This entry records a search for the share of Mn replaced by Ti that brings the band gap of Ca2Mn3O8 (C2/m) to 1.780 eV, with a tolerance of 0.100 eV. Each run uses PBEsol in the unnamed plane-wave code. Results can only be obtained for 0, 33.3, 66.7 and 100 %.

A first run at 100 % yields 2.806 eV. With the first result too high at an end of the range, only one side of the settings was left to try. Setting 33.3 % came next and yielded 0.985 eV.

The last two runs, joined by a straight line, reach the target at approximately 62 %. The next run is therefore at 66.7 %, which gives 1.829 eV. That is close enough to the target of 1.780 eV, and the search stops after three runs.